**Search for the share of Se replaced by Te at which PtSe2 (CdI2 type) reaches a target volume per atom**

The volume per atom of PtSe2 (CdI2 type) is to reach 20.149 Å³, within 0.100 Å³, by choice of the share of Se replaced by Te. Runs use PBE+D3(BJ) in VASP. The available settings are limited to 0, 16.7, 50, 83.3 and 100 %.

A first run at 16.7 % yields 20.546 Å³.

This is too high, and one run does not show which way to go. A second run at 83.3 % gives 23.433 Å³.

A straight line through the last two runs reaches the target at about 8 %. The nearest available setting, 0 %, gives 19.816 Å³.

No available setting gives 20.149 Å³ within the tolerance. It falls between the results for 0 % and 16.7 %, and the closer of these is 0 %, with 19.816 Å³. Linear interpolation suggests about 8 %.